For ZnCdSeS (Pmm2), I searched for the biaxial strain in the (100) plane that gives a minimum direct gap of 0.74 eV within 0.01 eV, using calculations with PBEsol in FLEUR MaX-R8.1. Only 0, +0.75, +1.5 and +2.25 % could be used as settings in my runs.

My first run, at 0 %, gave 0.90 eV. I began with the extreme setting, but the value it gave was too high. All remaining settings lay on one side of it. With +1.5 % I obtained 0.74 eV. The result is within the tolerance, which ended the search after two runs.